Which of 10 crystals that contain antimony has an elastic constant C12 of 25.4 GPa, to within 1.0 GPa? To answer this, the elastic constant C12 is calculated with PBE+D4 in CP2K for one candidate at a time. For each candidate, the formation energy has been determined in earlier calculations. These values are collected below.

| candidate | structure | formation energy (eV/atom) |
|---|---|---|
| K3SbTe4 | I-43m | -0.587 |
| AlIn2Sb2P | P3m1 | -0.116 |
| Al2SbP | P-4m2 | -0.276 |
| Al3SbAs2 | I-4m2 | -0.278 |
| GaSb | zinc blende | -0.110 |
| Al2SbAs | P-4m2 | -0.237 |
| K3SbS4 | I-43m | -0.934 |
| In4SbAsP2 | P-4m2 | -0.127 |
| Al2SbAs | P3m1 | -0.220 |
| In3SbP2 | P3m1 | -0.109 |

For crystals that contain antimony, earlier results suggest that a higher formation energy usually accompanies a higher elastic constant C12, and the candidates are chosen with this in mind.

The first calculation, for AlIn2Sb2P, gives an elastic constant C12 of 35.6 GPa.

This result is too high, so a crystal with a lower formation energy is taken next: Al3SbAs2, with a formation energy of -0.278 eV/atom. It gives 26.0 GPa.

With this value, the crystal meets the target of 25.4 GPa and the search is complete after two runs.